The aim is to find the strain along [110] under uniaxial stress at which the maximum zone-centre phonon frequency without LO shift of C (diamond) equals 1369 cm⁻¹ to within 2 cm⁻¹. I use r2SCAN+D3(BJ) calculations carried out with the unnamed code. Calculations were feasible at -1.5, -1, -0.5 and 0 % and at no other setting.

The initial run at -0.5 % gives a value of 1344 cm⁻¹. Since the result is too low and one run does not indicate the direction, I add a run at 0 %, which gives 1331 cm⁻¹. Following a straight line through the last two runs, the target should lie near -1.46 %. The nearest available setting, -1.5 %, gives 1370 cm⁻¹. This is close enough to 1369 cm⁻¹ to meet the tolerance, and I stopped there.